# Target volume per atom of TaNb2CN2 (P-6m2): search over biaxial strain in the (0001) plane

Calculations with PBEsol in Quantum ESPRESSO were used to determine the biaxial strain in the (0001) plane at which the volume per atom of TaNb2CN2 (P-6m2) reaches 11.1 Å³, within 0.1 Å³. No settings other than 0, +1.5, +3 and +4.5 % were considered in the calculations.

The search is started at 0 %, where 10.8 Å³ is obtained. The next run used +1.5 %, which gave 11.1 Å³. This setting was chosen on the side indicated by physics, since stretching a crystal usually gives it more volume and the preceding value was too low. The deviation from the target is within the tolerance. The search was therefore closed.